We seek the pressure at which GeBi2Te4 (R-3m) has a lattice parameter c of 39.7518 Å. A deviation of 0.1000 Å is accepted. The lattice parameter c is calculated with rVV10, using the unnamed code. The choice of setting is limited. A run can be made at 0, 2, 4 and 8 GPa only.

We begin at 0 GPa. The result is 41.8373 Å. The current value is too high. We recall that pressure usually shortens the lattice parameters. This points to 2 GPa as the next setting, and the calculation gives 40.9871 Å.

Drawing a straight line through the last two points, we expect the target near 4.9 GPa. The run at 4 GPa, the nearest setting, gives 40.4366 Å. On a linear estimate, the target lies at about 6.5 GPa. The nearest setting we can use is 8 GPa. There the value is 39.7189 Å. The target of 39.7518 Å is thus met. The search required four runs.

The table gives every run from the steps above. Rows follow the order of calculation.

| pressure (GPa) | c (Å) |
|---|---|
| 0 | 41.8373 |
| 2 | 40.9871 |
| 4 | 40.4366 |
| 8 | 39.7189 |